Finding the pressure at which Ru (hcp) reaches a chosen lattice parameter c

The aim here is to find the pressure at which the lattice parameter c of Ru (hcp) reaches 4.246 Å, within 0.001 Å. This is done with calculations using PBEsol in CP2K 2026.2. Calculations can only be carried out at the following settings: 0, 1.5, 3 and 4.5 GPa.

The first run, at 4.5 GPa, gives 4.241 Å.

At this stage the value is too low. Since pressure usually shortens the lattice parameters, the search moved to 3 GPa, and the calculation there gave 4.246 Å.

The result is within the tolerance, so the search is complete after two runs.